Which of 9 crystals of space group Cmm2 has a formation energy of -3.257 eV/atom, within 0.100 eV/atom? The formation energy is calculated for one candidate at a time with PBEsol in VASP.

Earlier calculations give the following mean nearest-neighbour distances for the candidates.

```
candidate     mean nearest-neighbour distance (Å)
SiGeSn2Se8                                   2.52
Zr2GeSnO8                                    1.98
TaNbW2S8                                     2.36
BeCd3Se2S2                                   2.32
Hf2TiSiO8                                    1.89
Mg5Cd3S8                                     2.46
Ti2VWSe8                                     2.45
Hf2TiNbO8                                    2.01
Mg3Zn3Cd2Se8                                 2.51
```

Candidates are selected according to a trend among crystals of space group Cmm2: earlier results show that a larger mean nearest-neighbour distance mostly goes with a higher formation energy. Zr2GeSnO8 is taken first and gives -2.571 eV/atom. To lower the result, Hf2TiSiO8, with a smaller mean nearest-neighbour distance of 1.89 Å, is calculated next: -3.225 eV/atom. This crystal meets the criterion, and the search concludes after two runs.